Finding a crystal with a chosen minimum direct gap among crystals of four elements

We have 16 crystals of four elements and want one whose minimum direct gap is 2.0 eV, give or take 0.1 eV. We calculate the minimum direct gap for one candidate after another with PW91 in VASP 6.6.1. Here is the mean nearest-neighbour distance for each candidate, taken from earlier calculations.

```
candidate    structure  mean nearest-neighbour distance (Å)
Ba2TiSnO6       P4/mmm                               2.1909
Zn6Te2Se3S        P3m1                               2.4827
Zn3TeSeS          P3m1                               2.4505
SrCaSn2O6        Fm-3m                               2.2135
HfTiPb2O6         Pmm2                               2.0541
BaHf2PbO6       P4/mmm                               2.2525
Ba3ZrHf2O9       P-3m1                               2.2760
MgCdSeS            R3m                               2.5187
YAl2InN4         P-42m                               2.0118
Sr2ScNbO6       P4/mmm                               2.1587
Al2InBN4         P-42m                               1.7848
AlGa2As2P         P3m1                               2.4314
TiSnPb2O6         Amm2                               2.0392
AlGa2InAs4       P-4m2                               2.5141
Ba3ZrTi2O9       P-3m1                               2.1864
GaAgSeS     I2_12_12_1                               2.4184
```

Earlier results for crystals of four elements show that those with a larger mean nearest-neighbour distance mostly have a smaller minimum direct gap. We use that to pick which candidate to try.

1. The first candidate is AlGa2InAs4, which gives 0.2 eV.
2. The result is below the target, so we go for a smaller mean nearest-neighbour distance. With Sr2ScNbO6, at 2.1587 Å, we get 0.8 eV.
3. Since we're below the target, we try YAl2InN4, with its smaller mean nearest-neighbour distance of 2.0118 Å. It gives 1.8 eV.
4. That is too low, so we pick a crystal with a smaller mean nearest-neighbour distance: Al2InBN4, at 1.7848 Å, which gives 1.9 eV.

Here we find it: this is the crystal we are after.